For Ba2SrTi3O9 (P4mm), the biaxial strain in the (100) plane is varied until the calculated effective hole mass equals 1.359 mₑ within 0.004 mₑ. All runs use PBE in VASP. Calculations are available only at the following settings: 0, +0.5, +1 and +1.5 %.

At 0 %, the initial run gives 1.276 mₑ.

The opening run was placed at the end of the range and returned a value below the target. This leaves candidate settings on one side only. The run at +0.5 % follows and yields 1.287 mₑ.

As the last step was in the right direction but too small, the setting is advanced to +1 %. The result is 1.311 mₑ.

The change was in the correct direction but insufficient, so the search continues further to +1.5 %, where the value is 1.361 mₑ.

The result is close enough to the target, and the search stops after four runs.

If interpolated between the runs, exactly 1.359 mₑ would correspond to approximately +1.480 %.